## Target mean nearest-neighbour distance for W4SeS7 (P3m1): search over biaxial strain in the (0001) plane

Calculations with PBE+D3(BJ) in VASP 6.6.1 are used to determine the biaxial strain in the (0001) plane at which the mean nearest-neighbour distance of W4SeS7 (P3m1) equals 2.413 Å, within 0.001 Å. Runs can be performed at -1, -0.5, 0, +0.5 and +1 %, and at no other setting.

Starting at +0.5 %, the calculation returns 2.422 Å. It is known that stretching a crystal usually moves its atoms apart. As the value was too high, the search moved to -0.5 %, and the result was 2.416 Å. From a straight line through the two latest runs, the target lies at about -1.00 %. The nearest setting available is -1 %. It gives 2.413 Å. This meets the target within the tolerance. In total, three runs were needed.